# Finding the biaxial strain in the (010) plane that gives TiO2 (Pbcn) the wanted in-plane stress

Let's find, for TiO2 (Pbcn), the biaxial strain in the (010) plane at which the in-plane stress is −5.0 GPa, allowing 0.9 GPa either way. The calculations are done with PET-OMat-S in UPET. Before guessing, remember that the setting can only be -2.4, -1.2, +1.2 and +2.4 %, because those are the runs we are able to do.

First we try +1.2 %, which gives 4.3 GPa. Here is the reasoning. The value is too high, and more stretching needs more tensile stress. Following that, we pick −2.4 % and get −8.6 GPa.

Put a straight line through the last two results and it crosses the target around −1.4 %. The closest setting on offer is −1.2 %, which gives −4.4 GPa. That is within the tolerance, so we stop.